To find a band gap of 8.177 eV within 0.300 eV among 8 crystals of three elements, we calculated the candidates one at a time with LAK in VASP 6.6.1. Earlier calculations give the formation energy of each candidate, listed below.

| candidate | formation energy (eV/atom) |
|---|---|
| LiAlO2 (I4_1/amd) | -2.9719 |
| TiAlAu (half-Heusler) | -0.4178 |
| Cs2SiF6 (Fm-3m) | -3.4468 |
| Ta2Nb3N5 (R-3m) | -0.9701 |
| Si3GeO8 (P2) | -2.5277 |
| Ta2VN3 (R32) | -1.2452 |
| NbCu2Pt (P4/mmm) | -0.0593 |
| CaPbO3 (I4/mcm) | -1.8848 |

The choice is guided by earlier results for crystals of three elements, where the band gap is mostly smaller when the formation energy is higher.

First up is LiAlO2. Its band gap comes out at 7.422 eV. Since that is too low, we pick Cs2SiF6, whose formation energy is lower at -3.4468 eV/atom. Its result is 7.987 eV. This crystal is the one we were after, and the search ends.